## Crystals of space group Pmn2_1 selected by their band gap

The aim is to find, among 13 crystals of space group Pmn2_1, a crystal with a band gap of 6.0 eV, allowing 0.2 eV. Calculations with HSEsol in VASP are done for one candidate after another. Before these calculations, the crystal structures had been relaxed with PBE.

The following table gives the mean atomic mass, already available for all candidates.

| candidate | mean atomic mass (u) |
|---|---|
| Li3BiO4 | 36.7 |
| MgZn3O4 | 35.6 |
| In2TeS | 97.3 |
| InAlN2 | 42.5 |
| Li3PO4 | 14.5 |
| MgMnTe2 | 83.6 |
| Li3VO4 | 17.0 |
| TiSiO4 | 23.3 |
| HfTiO4 | 48.4 |
| TiVO4 | 27.1 |
| Li3AsO4 | 20.0 |
| Li3TaO4 | 33.2 |
| WSnO5 | 54.6 |

For crystals of space group Pmn2_1, earlier results indicate that the band gap is mostly smaller where the mean atomic mass is higher. This relation helps in choosing which candidate to try.

The first candidate is HfTiO4, and its band gap comes out as 4.9 eV.

That falls short of the target, which points to a lower mean atomic mass. The next candidate is MgZn3O4 (35.6 u), and it yields 2.7 eV.

For MgZn3O4, the value moved the wrong way despite its mean atomic mass, which shows that other factors play a part. The search goes on. Being below the target, this result leads us to Li3PO4, which has a lower mean atomic mass of 14.5 u. The calculation returns 7.6 eV.

The last two results, joined by a straight line, point to a mean atomic mass of about 21.4 u. We take Li3AsO4, whose mean atomic mass of 20.0 u is closest, and obtain 6.0 eV.

That crystal meets the target within the tolerance, so the search concludes here, having taken four runs.